**Finding the biaxial strain in the (010) plane that gives TaReMo2S8 (Pmm2) a target mean nearest-neighbour distance**

At which biaxial strain in the (010) plane does the mean nearest-neighbour distance of TaReMo2S8 (Pmm2) reach 2.3925 Å, within 0.0004 Å? We answer this with r2SCAN+D3(BJ) calculations in VASP 6.6.1. We can only run the calculation at the following settings: -1.5, -1, -0.5 and 0 %.

We begin with 0 %, which gives 2.4012 Å. The current value is too high, and since stretching a crystal usually moves its atoms apart, we choose -1 % for the next run. It yields 2.3952 Å. A linear estimate from the last two runs puts the target near -1.45 %. We run at -1.5 %, the closest available setting, and get 2.3925 Å. Since this lies within the tolerance, we stop here.